At which strain along [001] under uniaxial stress does the transverse strain of TiO2 (rutile) come to -0.190 %, within 0.040 %? This is determined from Buckingham calculations carried out in LAMMPS. The set of settings at which runs are possible is limited to -1.5, -0.75, +0.75 and +1.5 %.

A first calculation at +1.5 % gives -0.393 %. The current value is too low. It is known that a crystal that is stretched in one direction usually shrinks across it. The search therefore moves to -0.75 %, which yields 0.203 %.

Linear estimation from the last two results places the target near +0.73 %. The closest setting available is +0.75 %, where the value is -0.198 %. This run satisfies the target of -0.190 %: +0.75 % gives -0.198 %. The search required three runs.